## Finding the biaxial strain in the (111) plane that gives ZnTe (zinc blende) a chosen minimum direct gap

Which biaxial strain in the (111) plane gives ZnTe (zinc blende) a minimum direct gap of 1.698 eV? The tolerance is 0.020 eV. Runs with HSE06 in PySCF settle this. These calculations start from structures relaxed with PBE. Each run must use one of the settings -1, 0, +1 and +2 %.

Run one is at 0 %. It gives 1.837 eV. The result is too high. A second point is needed to find the direction. At +1 % the value is 1.696 eV. This value counts as a match for the target of 1.698 eV. The search ends here.